# Finding a match for a given band gap in crystals that contain tungsten

There are 14 crystals that contain tungsten. We need one with a band gap of 1.35 eV within 0.02 eV. Each candidate is run separately with G0W0@PBE in VASP 6.6.1. The input structures had already been relaxed using r2SCAN+rVV10.

Known mean atomic mass for all candidates:

```
candidate     structure  mean atomic mass (u)
WMo3S8             Pmm2                  60.7
WMoTeSe3             Cm                 107.4
W4TeSe3S4            Pm                 102.3
WMo3TeSe3S4          Pm                  80.4
WCl6              Im-3m                  56.6
WTeSe            P6_3mc                 130.1
W2TeS3             P3m1                  98.6
WMo3Te3Se3S2         Pm                  96.3
W2TeSe2S             Pm                 114.2
W2Te2SeS           P3m1                 122.3
WSeS                 Pm                  98.3
WMo3Se3S5            Pm                  72.4
WMo3Se8            Pmm2                  92.0
W4Te7Se              Pm                 142.3
```

Earlier results for crystals that contain tungsten show that a higher mean atomic mass mostly goes with a smaller band gap. This guides the choice.

Run 1 is W2TeSe2S. The band gap comes out at 1.15 eV. Too low. Next is a crystal with a lower mean atomic mass: WMoTeSe3, at 107.4 u. It gives 1.21 eV. A linear estimate puts the target at about 91.5 u in mean atomic mass. The nearest candidate left is WMo3Se8, with 92.0 u. Result: 1.25 eV. Too low, so we look for a lower mean atomic mass. WMo3TeSe3S4 has 80.4 u. It gives 1.18 eV. The run on WMo3TeSe3S4 did not follow the mean atomic mass trend. The result moved away from the target. The search goes on. To bring the value up, the next candidate has a lower mean atomic mass: WMo3Se3S5 (72.4 u). It returns 1.26 eV. Linear estimate from the last two results: mean atomic mass near 63.4 u. Closest remaining candidate: WMo3S8, at 60.7 u. Result: 1.35 eV. The target was 1.35 eV. This crystal meets it, so the search stops.